The question is which of 12 films that contain lead reaches a band gap of 0.475 eV, to within 0.060 eV. Each candidate is calculated separately with PBEsol, using GPAW.

Each candidate's mean nearest-neighbour distance is known from earlier calculations. The values are:

| candidate | crystal structure | film | mean nearest-neighbour distance (Å) |
|---|---|---|---|
| HfVPb(001) | – | 7 Å, Pb at the surface | 2.7598 |
| BaPb(001) | Cmcm | 12.0 Å | 3.3444 |
| Pb3SeS2(10-10) | P-3m1 | 7.3 Å | 2.7296 |
| CdPbTeSe(11-20) | P3m1 | 6.9 Å | 2.7033 |
| PbSe(001) | rock salt | 15.4 Å | 2.9298 |
| MgPb(100) | C2/m | 16.4 Å | 3.1244 |
| SrPbTe2(110) | – | 9 Å, Pb at the surface | 3.1239 |
| PbBrF(100) | P4/nmm | 4.1 Å | 2.5045 |
| In2TlPb3(010) | – | 10 Å, Tl at the surface | 3.3076 |
| SnPb5Se6(010) | C2/m | 6.4 Å | 2.9125 |
| PbTe(010) | NiAs type | 7.7 Å | 3.0570 |
| PbS(001) | rock salt | 14.7 Å | 2.8172 |

To decide which candidate to try, we use what is known about films that contain lead. Earlier results show that those with a larger mean nearest-neighbour distance mostly have a smaller band gap. We start with CdPbTeSe(11-20), which gives 1.548 eV. Too high. Following the rule of thumb, we pick PbSe(001), with a larger mean nearest-neighbour distance of 2.9298 Å. The result is 0.541 eV. To lower the result, we choose a larger mean nearest-neighbour distance. The candidate PbTe(010) (3.0570 Å) gives 0.504 eV. This result is within the tolerance, so this is the crystal being sought.